Which biaxial strain in its plane gives HfTaTe4 (single layer) a film height of 3.630 Å? The tolerance is 0.005 Å. Runs with PBE in VASP settle this. Only the settings 0, +1, +2 and +3 % are available for runs.

Starting at +2 % gives a value of 3.562 Å.

The result is too low. A second point is needed to find the direction. At 0 % the value is 3.628 Å.

This value counts as a match for the target of 3.630 Å. The search ends here.